**A search among crystals that contain fluorine for a chosen elastic constant C11**

Among 8 crystals that contain fluorine, I wanted to find one with an elastic constant C11 of 74.17 GPa, allowing 1.00 GPa. Rather than calculating all of them, I computed the elastic constant C11 with PBE+D3(BJ) in the unnamed code for one candidate after another. For each candidate I already have the mean nearest-neighbour distance from previous calculations, which the following table lists.

| candidate | structure | mean nearest-neighbour distance (Å) |
|---|---|---|
| AsF5 | I4/m | 1.753 |
| PF5 | I4/m | 1.619 |
| BiF5 | I4/m | 2.020 |
| Sc2Br3F3 | R3 | 2.281 |
| NbF5 | I4/m | 1.901 |
| KYI2F2 | R3m | 2.636 |
| TaF5 | I4/m | 1.907 |
| Au2BrF | I4_1md | 2.191 |

For crystals that contain fluorine, previous results indicate that the elastic constant C11 is mostly higher when the mean nearest-neighbour distance is larger. This tells me which candidate to take next. The search starts with BiF5. Its elastic constant C11 is 14.46 GPa. Since the value falls short of the target, the next candidate should have a larger mean nearest-neighbour distance. I chose Sc2Br3F3 (2.281 Å) and obtained 74.05 GPa. This crystal is the one sought, and two runs were enough to find it.